Strain along [100] under uniaxial stress and the uniaxial stress of Si3Ge5 (Pmm2)

This section asks one question. What strain along [100] under uniaxial stress gives Si3Ge5 (Pmm2) a uniaxial stress of -1.06 GPa, within 0.20 GPa? Runs with Tersoff in LAMMPS 22 Jul 2025 settle it. The calculations can be done at -1.5, -0.75, +0.75 and +1.5 % only.

The first run, at +0.75 %, gives 1.10 GPa.

The value so far is too high. It is known that more stretching needs more tensile stress. The next run therefore used -1.5 % and gave -2.16 GPa.

A linear estimate from the last two runs points to about -0.74 %. We run the closest setting, -0.75 %, and get -1.08 GPa.

This meets the target of -1.06 GPa within the tolerance. The search ends after three runs.